At which biaxial strain in the (111) plane does the density of Si (diamond) reach 2.21 g/cm³, within 0.01 g/cm³? We answer this with PBE calculations in VASP 6.6.1. Only the settings -2, -1, 0, +1 and +2 % are available for runs.

At 0 %, the first calculation yields 2.28 g/cm³. The value so far is too high. Since stretching a crystal usually lowers its density, the next run uses +1 %. It gives 2.25 g/cm³.

A straight line through the last two points hits the target at about +2.3 %. At +2 %, the closest available, we obtain 2.21 g/cm³. This meets the target of 2.21 g/cm³ within the tolerance, and the search stops.